We wish to identify which of 10 crystals that contain oxygen comes within 10.0 cm⁻¹ of a maximum zone-centre phonon frequency without LO shift of 719.0 cm⁻¹. Each candidate is calculated separately in VASP with r2SCAN. For each candidate, the mean nearest-neighbour distance is known from earlier calculations and is shown below.

| candidate | structure | mean nearest-neighbour distance (Å) |
|---|---|---|
| ThO2 | fluorite | 2.43 |
| SrMnO3 | P6_3/mmc | 2.06 |
| Li2O | antifluorite | 1.98 |
| Cd2Ag3BiO6 | C2/m | 2.12 |
| CaMoO3 | cubic perovskite | 2.13 |
| MgCdO2 | R3m | 2.02 |
| SrZrO3 | cubic perovskite | 2.25 |
| WMoO6 | P4mm | 1.80 |
| TaAlO4 | Cmmm | 1.94 |
| La4TeSO4 | Cmmm | 2.59 |

Within crystals that contain oxygen, earlier results show that the maximum zone-centre phonon frequency without LO shift is mostly lower when the mean nearest-neighbour distance is larger. This observation guides the choice that follows. To begin with, we calculate CaMoO3 and find a maximum zone-centre phonon frequency without LO shift of 682.1 cm⁻¹. Since the value is too low, the next candidate should have a smaller mean nearest-neighbour distance. We take SrMnO3 (2.06 Å) and find 713.2 cm⁻¹. This is the crystal we were looking for, and the search ends here after two runs.